Problem: at which thickness of a film with (110) faces does the ionisation energy of BAs (zinc blende) reach 5.256 eV, within 0.009 eV? Calculations with PBEsol in GPAW 26.7.0 answer this. Only the following settings are available for calculation: 6.8, 10.1, 13.5 and 16.9 Å.

At 10.1 Å, the first run yields 5.155 eV.

Since the value is below the target and one run gives no direction, the next run is at 16.9 Å. The result is 5.083 eV.

Wrong direction. The next run, at 6.8 Å on the other side, gives 5.257 eV.

The result lies within the tolerance, and the search stops here, after three runs.